Worked example: choosing from crystals that contain fluorine by shear modulus

The task is to find, among 12 crystals that contain fluorine, a crystal whose shear modulus is 16.15 GPa within 1.00 GPa. Each candidate is calculated in turn with PET-OMAD-S, using UPET 0.3.1. The following table lists the mean nearest-neighbour distance of the candidates, as found in earlier calculations.

```
candidate         mean nearest-neighbour distance (Å)
BaAgTeF (P4/nmm)                                2.756
TiSF2 (P4/mmm)                                  2.033
CdPtF6 (R-3)                                    1.980
CaF2 (Pnma)                                     2.297
K4IF3 (Pm-3m)                                   3.039
CsLi3F4 (Pm-3m)                                 2.536
SrZnSbF (P4/nmm)                                2.604
LiPF6 (R-3)                                     1.682
GaInF6 (R-3)                                    1.922
ZrMoO4F2 (Pmmm)                                 1.918
Ca3CdF8 (Pm-3m)                                 2.344
Rb3KF4 (Pm-3m)                                  2.776
```

Previous results for crystals that contain fluorine suggest that a larger mean nearest-neighbour distance generally accompanies a lower shear modulus. The choice of candidate is guided by this. The search opens with K4IF3, which gives 11.31 GPa. Too low, so a smaller mean nearest-neighbour distance is wanted. We take BaAgTeF (2.756 Å), which yields 15.64 GPa. This crystal is therefore the one we wanted, found after two runs.